Which pressure gives TiVGe2 (Pmmm) a lattice parameter c of 4.489 Å, allowing 0.005 Å? The answer comes from calculations with PBE, run in VASP. Runs can only be done at 0, 1.5, 3, 4.5 and 6 GPa. Nothing in between is available.

At 4.5 GPa, the first calculation yields 4.510 Å.
We know that pressure usually shortens the lattice parameters. With the value so far too high, the next setting to try is 6 GPa. It gives 4.487 Å.
This meets the tolerance, which ends the search after two runs.
An exact value of 4.489 Å would lie at about 5.87 GPa, by interpolation between runs.